We searched for the biaxial strain in its plane that gave Sb2Te3 (single layer) an electron affinity of 4.12 eV, within 0.02 eV. The calculations used r2SCAN in GPAW. A prior relaxation with LDA supplied the crystal structures. We could run the calculations at -1, -0.5, 0, +0.5 and +1 % and at no other settings.

We started at 0 %. The result was 4.03 eV. This was too low. With one run only, the direction was unknown. A run at -1 % gave 3.83 eV. We drew a straight line through the last two results. It hit the target near +0.45 %. We ran the closest setting, +0.5 %, and got 4.12 eV. That fell within the tolerance. No further run was needed.